# Search among crystals that contain tellurium for a crystal with a prescribed electronic permittivity

We sought which of 13 crystals that contain tellurium has an electronic permittivity of 7.29, within 0.30, calculating the electronic permittivity one candidate at a time with r2SCAN+D4 in the unnamed code. Earlier calculations provide the band gap for every candidate, as summarized below.

| candidate | band gap (eV) |
|---|---|
| Al2TeS2 (I4_1md) | 3.1 |
| In2Te5 (I4/m) | 1.3 |
| Cs6TeSF2 (Fm-3m) | 2.6 |
| La4TeSO4 (Cmmm) | 2.8 |
| AlGaTeS2 (Cc) | 2.4 |
| Zn2AlCuTe4 (I-42m) | 1.7 |
| MgZnAlCuTe4 (I-4) | 1.9 |
| ZnCdTe2 (Pmc2_1) | 1.4 |
| TeH3C4 (P2_1/c) | 2.1 |
| Mg2TeSe (P4/mmm) | 1.3 |
| MgCdTe2 (Pmc2_1) | 2.1 |
| Al4TeSe2S (P3m1) | 1.1 |
| AlGaTe5 (I-4) | 1.5 |

Among crystals that contain tellurium, a larger band gap has mostly gone with a lower electronic permittivity in earlier results, and the choice of candidates is guided by this.

The search starts with Al2TeS2, which yields an electronic permittivity of 5.17.

The value lies below the target, and the next candidate, Cs6TeSF2, has a smaller band gap of 2.6 eV. It yields 3.56.

The result for Cs6TeSF2 runs counter to the rule of thumb and lies further from the target, so the band gap does not settle the matter by itself. Being too low, this led us to a candidate with a smaller band gap, namely Zn2AlCuTe4 (1.7 eV), for which the calculation gives 8.21.

A linear estimate from the last two results places the target near a band gap of 1.9 eV. The closest remaining candidate is MgZnAlCuTe4, with 1.9 eV. It gives 7.29.

As this value agrees with 7.29 within the tolerance, this is the crystal sought, and the search ends here.